Finding the biaxial strain in the (001) plane that gives La2Ti2O7 (Cmc2_1) a chosen band gap

We want the band gap of La2Ti2O7 (Cmc2_1) to come to 3.211 eV, give or take 0.010 eV, by changing the biaxial strain in the (001) plane. Each run is a calculation with PBE in VASP 6.6.1. Only the following settings are available for runs: -2.25, -1.5, -0.75 and 0 %.

The run at 0 % comes first and gives 2.947 eV. An initial calculation at the limit of the range gave a value below the target. Only settings in one direction are therefore left, and -0.75 % follows with 3.052 eV.

The change was in the right direction but too small. Going further, to -1.5 %, we find 3.147 eV. Drawing a straight line through the last two results, we expect the target near -2.01 %. We run at -2.25 %, the closest setting available, and obtain 3.213 eV. This result is close enough to the target of 3.211 eV, and we stop here after four runs.

For reference, all runs are collected in the following table in the order they were made.

\begin{tabular}{lr}
\hline
strain (\%) & band gap (eV) \\
\hline
0 & 2.947 \\
-0.75 & 3.052 \\
-1.5 & 3.147 \\
-2.25 & 3.213 \\
\hline
\end{tabular}